**A search for a target electron affinity of ZrHfSe2S2 (single layer) by adjusting the biaxial strain in its plane**

Calculations with HSE03 in VASP are used to find the biaxial strain in its plane at which ZrHfSe2S2 (single layer) has an electron affinity of 5.04 eV, to within 0.01 eV. The calculations used crystal structures that had been relaxed beforehand with PBEsol. At settings other than -2, -1, 0, +1 and +2 %, no runs could be done.

At +1 %, the first calculation gives 4.99 eV. The value is too low. Since a single run does not show the direction, a second run follows at +2 %, giving 4.95 eV.

The last two runs give a linear estimate of about -0.2 %. The nearest setting to this is 0 %, where the result is 5.04 eV. The result lies close enough to 5.04 eV to count as a match, and the search stopped here.